Question: which of 10 crystals with the zinc-blende structure has a minimum direct gap of 5.835 eV, within 0.100 eV? Method: G0W0@PBEsol in VASP, one candidate per run. r2SCAN was used for the preceding structure relaxation. Known values of mean atomic mass for the candidates:

```
candidate  mean atomic mass (u)
CdS                        72.2
MgSe                       51.6
GaAs                       72.3
CdSe                       95.7
AlSb                       74.4
AlN                        20.5
CdTe                      120.0
AlAs                       51.0
AlP                        29.0
SiGe                       50.4
```

Among crystals with the zinc-blende structure, those with a higher mean atomic mass mostly have a smaller minimum direct gap. The search uses this as a guide.

1. The first candidate is SiGe. Its minimum direct gap comes out at 2.520 eV.
2. Too low. AlN is chosen next for its lower mean atomic mass of 20.5 u. The result is 5.825 eV.

This crystal is the match. The search took two runs.